### Which shear strain between [001] and [110] gives Al2AsP (P-4m2) the band gap I want

This page records a search for the shear strain between [001] and [110] that brings the band gap of Al2AsP (P-4m2) to 1.247 eV (tolerance 0.010 eV), using WC in Elk. I used structures that had already been relaxed with PBE. I have 0, +1.5, +3 and +4.5 % to choose from when setting up runs, and nothing in between.

First run: +4.5 %, result 1.126 eV.

Since the starting setting was already an extreme one and the result was too low, I could only move in one direction. The next run, with +1.5 %, gives 1.324 eV.

A straight line through the last two runs reaches the target at about +2.7 %. The nearest setting available is +3 %, which gives 1.242 eV.

This meets the target of 1.247 eV within the tolerance, and I stopped after three runs.